### Screening of crystals that contain gallium for a specified formation energy

Which of the 11 crystals that contain gallium has a formation energy of -0.4030 eV/atom, within 0.0300 eV/atom? To answer this, candidates were calculated one after another with PBEsol in VASP. Values of volume per atom for each candidate, taken from earlier calculations, are listed below.

```
candidate,structure,volume per atom (Å³)
Ga5Sb3P2,Imm2,24.81
Ga2SbAs,R3m,25.65
ZrGa2Cu,P4/nmm,16.18
Ga3InP4,P-4m2,21.34
AlGaInSb3,P3m1,30.83
GaCuSeO,R3m,16.10
Ga3As2P,I-4m2,21.80
Zr2GaC,P6_3/mmc,16.62
GaIn2TlSb4,Pm,33.52
Al2GaBSb4,P3m1,26.21
CaScGaC2,P-4m2,16.44
```

The selection relied on a trend seen in earlier results for crystals that contain gallium, in which a larger volume per atom usually accompanies a higher formation energy. The search started with GaIn2TlSb4, yielding -0.0147 eV/atom. With the result above the target, the search moved to Al2GaBSb4, whose volume per atom is smaller at 26.21 Å³, and obtained 0.1509 eV/atom. Al2GaBSb4 did not follow the expected trend and moved the result away from the target. Since the volume per atom evidently does not account for everything, further candidates were calculated. To lower the value, a candidate with a smaller volume per atom was selected. CaScGaC2, with 16.44 Å³, gave 0.7520 eV/atom. The result for CaScGaC2 moved away from the target, contrary to the rule of thumb, which indicates that the volume per atom is not the only factor. The search was nevertheless continued. Since the value was too high, GaCuSeO was calculated next, its volume per atom of 16.10 Å³ being smaller. The result was -0.6150 eV/atom. The result lies below the target. The next candidate, ZrGa2Cu, has a larger volume per atom (16.18 Å³) and gave -0.3928 eV/atom. As the value lies within the tolerance, this is the crystal sought, found after five runs.